We search 13 crystals of space group P2/m for a mean nearest-neighbour distance of 2.73 Å within 0.04 Å, running PBEsol in VASP on one candidate after another. The table below lists the known mean atomic mass of each candidate.

```
candidate   mean atomic mass (u)
NbVO5                         32
TiNb3                         82
ZrHf2C2N                      81
YScAlN3                       34
YInB2N4                       35
Na3Cr3GeO8                    28
MnCoP4                        40
Al3Cu2Ag                      53
Fe3Co8Pd                      62
In4CuAu3                     139
HfSiSn2O8                     48
CuAgAu2Sn4                   130
Co4NiCu2Pt                    77
```

The choice draws on earlier results for crystals of space group P2/m: where the mean atomic mass is higher, the mean nearest-neighbour distance is mostly larger as well.

We start with HfSiSn2O8, which gives 1.95 Å. Too low. The next choice is CuAgAu2Sn4, with a higher mean atomic mass of 130 u, and it returns 2.73 Å. This crystal satisfies the target of 2.73 Å within the tolerance, and the search closes after two runs.